We look for a crystal with an effective electron mass of 0.92 mₑ, allowing 0.02 mₑ. There are 11 candidates, all crystals that contain magnesium. The calculations use optB88-vdW in CP2K 2026.2, one candidate at a time. The band gap of every candidate is known from earlier calculations. Here they are.

| candidate | structure | band gap (eV) |
|---|---|---|
| Mg4As2Se | P-6m2 | 0.32 |
| MgGaInO4 | R3m | 1.84 |
| MgBrF | P6_3/mmc | 3.54 |
| MgPbS2 | R3m | 1.22 |
| MgZnSe2 | P-4m2 | 1.57 |
| Mg5ZnO6 | Cmmm | 2.68 |
| MgCN2 | R-3m | 3.74 |
| MgZn3Te4 | P3m1 | 1.08 |
| MgZnSe2 | R3m | 1.39 |
| MgO | P4/mmm | 1.69 |
| NaLiMg2F6 | Amm2 | 6.83 |

The rule for crystals that contain magnesium is simple. A larger band gap mostly comes with a larger effective electron mass. So band gap guides the search. Mg5ZnO6 is calculated first. Its effective electron mass is 0.32 mₑ. Too low. Next is MgCN2, whose band gap is larger (3.74 eV). The result is 0.92 mₑ. This crystal matches the target. The search ends.